Memo: strain along [100] under uniaxial stress needed to reach a target band gap for Si3GeO8 (Pmmm)

Question: at which strain along [100] under uniaxial stress does the band gap of Si3GeO8 (Pmmm) reach 3.74 eV, within 0.01 eV? Calculations with PBEsol in VASP are used to answer it. Only the following settings can be checked: 0, +0.5, +1 and +1.5 %.

A first calculation at 0 % returns 3.89 eV.

The first run used the setting at one end of the range, and its value came out too high. Only settings on one side remain, so +0.5 % is next. It gives 3.84 eV.

A straight line through the last two runs reaches the target at about +1.50 %. The nearest available setting is +1.5 %, which gives 3.74 eV.

Since this is within tolerance, the search ends after three runs.